We ask at which biaxial strain in the (0001) plane the minimum direct gap of LaSb5O12 (R-3m) reaches 3.43 eV, within 0.02 eV. We answer this with PBEsol calculations in Quantum ESPRESSO. Calculations are available only at -2.4, -1.2, 0, +1.2 and +2.4 %.

We start at +2.4 %. This gives 3.08 eV. At the edge of the available range, the first setting gives a value below the target. The search is thus restricted to one side. Setting 0 % is tried next and yields 3.30 eV. A linear estimate places the target near -1.4 %. The closest available setting is -1.2 %. The run gives 3.37 eV. Fitting a straight line to the last two points gives roughly -2.2 %. The nearest setting we can use is -2.4 %. It returns 3.42 eV. This agrees with the target within the tolerance, and the search ends.